## Pressure and the band gap of YTaO4 (P-4m2)

This section records a search for the pressure at which the band gap of YTaO4 (P-4m2) equals 2.309 eV to within 0.001 eV. All runs used LDA in FLEUR MaX-R8.1. For the structures I relied on a prior relaxation with PBE. Calculations are possible at 0, 4, 8, 12 and 16 GPa only, and at no other setting.

The first run, at 0 GPa, gives 2.312 eV.

My first run used a setting at one end of the range, and its value came out too high. That leaves only the settings on one side, so I ran 4 GPa next. It gives 2.309 eV. This meets the target: at 4 GPa the result is 2.309 eV, after two runs in all.